# InAlSb2 (P-4m2): setting the mean nearest-neighbour distance by biaxial strain in the (110) plane

For InAlSb2 (P-4m2), the biaxial strain in the (110) plane is varied until the mean nearest-neighbour distance reaches 2.7408 Å, within 0.0010 Å. Each value comes from revTPSS in VASP 6.6.1. Settings available for runs: -1, 0, +1 and +2 %. Intermediate values are not covered.

The search begins at 0 %, with a result of 2.7230 Å.

Stretching a crystal usually moves its atoms apart. With the value so far too low, the search continues at +2 %, which yields 2.7402 Å.

The result lies within the tolerance, and the search ends after two runs.